On the pressure required for a prescribed density of Al4As2PN (R3m)

We determine the pressure at which the density of Al4As2PN (R3m) reaches 3.522 g/cm³ to within 0.010 g/cm³, using r2SCAN calculations performed with VASP. Calculations could be carried out only at 0, 3, 6 and 9 GPa.

At 0 GPa, the first result is 3.325 g/cm³.

The value obtained so far is too low. Since pressure raises the density, the next run used 6 GPa, which gave 3.523 g/cm³. The value thus meets the target of 3.522 g/cm³ within the stated tolerance, and the search ends here after two runs.